## The minimum direct gap as a search criterion across crystals that contain indium

Target: a minimum direct gap of 2.500 eV, within 0.100 eV. Candidates: 14 crystals that contain indium. Method: r2SCAN in GPAW, one candidate per run. Earlier calculations provide the following values of formation energy.

\begin{tabular}{lr}
\hline
candidate & formation energy (eV/atom) \\
\hline
AlGaIn4Sb6 (Pm) & -0.24 \\
In4As3P (Cm) & -0.39 \\
InPbI3 (Cmcm) & -0.81 \\
Al3InSe6 (Cm) & -0.86 \\
AlInO3 (R3m) & -2.52 \\
Al3InO6 (Cm) & -2.76 \\
YScIn2N4 (I-4m2) & -0.96 \\
AlInCdTe2S2 (C2) & -0.75 \\
Al2In2Sb3As (Pmm2) & -0.30 \\
ZnIn2Se4 (spinel) & -0.72 \\
Mg2VInO6 (Cc) & -2.42 \\
Sc2AlInN4 (P4mm) & -1.30 \\
YAlIn2N4 (Pmm2) & -0.63 \\
ZnIn2Se4 (Aem2) & -0.75 \\
\hline
\end{tabular}

In earlier results for crystals that contain indium, a smaller minimum direct gap mostly comes with a higher formation energy. Candidates are chosen with this in mind.

For YScIn2N4, the first candidate, the minimum direct gap is 1.728 eV. Since the value is too low, we try Sc2AlInN4. Its formation energy of -1.30 eV/atom is lower. The result is 0.843 eV. Sc2AlInN4 breaks the rule of thumb. Its result lies further from the target. Other factors besides formation energy matter. The search continues. Since the value is too low, we try AlInO3. Its formation energy of -2.52 eV/atom is lower. The result is 3.147 eV. The last two results suggest, by a linear estimate, a formation energy of about -2.18 eV/atom. Mg2VInO6 is closest among those left, at -2.42 eV/atom. It yields 2.459 eV. Mg2VInO6 meets the target of 2.500 eV with 2.459 eV. This took four runs.